We seek the share of As replaced by Se at which the lattice parameter b of Ga3AlAs4 (Cm) equals 4.036 Å to within 0.001 Å. The calculations use PBEsol as implemented in GPAW 26.7.0. Runs are limited to 0, 6.25, 12.5 and 25 %, and no intermediate settings are available.

Starting at 6.25 %, we obtain 4.033 Å. As the result is too low and the direction of change is not yet known, a second calculation follows at 0 %. It yields 4.013 Å. Since the last step moved away from the target, the next setting is 12.5 %, in the opposite direction. The result is 4.036 Å. This lies within the tolerance, and the search is complete after three runs in total.